Which of the oxygen-doped crystals that contain nitrogen has the wanted substitution energy

Among 16 oxygen-doped crystals that contain nitrogen, the aim is one with a substitution energy of -3.206 eV, within 0.070 eV. Candidates are calculated one after another with MACE-MPA-0+D3(BJ) in MACE.

Below is the distance to the site's neighbours of each candidate, taken from earlier calculations.

\begin{tabular}{lrrr}
\hline
candidate & crystal structure & defect & mean distance to neighbours (Å) \\
\hline
GaAlN2 & Pmn2\_1 & O-doped, cell of 32 atoms & 2.020 \\
Sc3AlN4 & I4/mmm & O-doped, cell of 32 atoms & 2.233 \\
Sr2BrN & R-3m & O-doped, cell of 28 atoms & 2.628 \\
Sc2InN3 & I4/mmm & O-doped, cell of 30 atoms & 2.318 \\
Al2GaN3 & I4/mmm & O-doped, cell of 30 atoms & 2.128 \\
Si3N4 & P6\_3/m & O-doped, cell of 28 atoms & 1.805 \\
Hf3N4 & I-43d & O-doped, cell of 28 atoms & 2.426 \\
ZrNCl & R-3m & O-doped, cell of 24 atoms & 2.429 \\
Al2Ga2P3N & C2 & O-doped, cell of 32 atoms & 2.110 \\
Si2GeN4 & P2\_1/m & O-doped, cell of 28 atoms & 1.847 \\
ScInN2 & R-3m & O-doped, +1.2\% biaxial strain in the (0001) plane, cell of 28 atoms & 2.353 \\
AlGaIn4N6 & P3m1 & O-doped, cell of 36 atoms & 2.155 \\
YGa4InN6 & P3m1 & O-doped, cell of 36 atoms & 2.148 \\
Al3B5N8 & Cm & O-doped, cell of 32 atoms & 1.626 \\
GaInN2 & P3m1 & O-doped, +1\% biaxial strain in the (0001) plane, cell of 36 atoms & 2.148 \\
YSc2N3 & P2/m & O-doped, cell of 24 atoms & 2.345 \\
\hline
\end{tabular}

The choice of candidates rests on earlier results for oxygen-doped crystals that contain nitrogen: those with a larger distance to the site's neighbours mostly have a lower substitution energy.

1. O-doped YGa4InN6 comes first. The calculation gives -2.008 eV.
2. Too high. I moved to a larger distance to the site's neighbours with O-doped Sr2BrN (2.628 Å), which gives -3.254 eV.

So this crystal is the one that was wanted, and no further candidates need to be checked.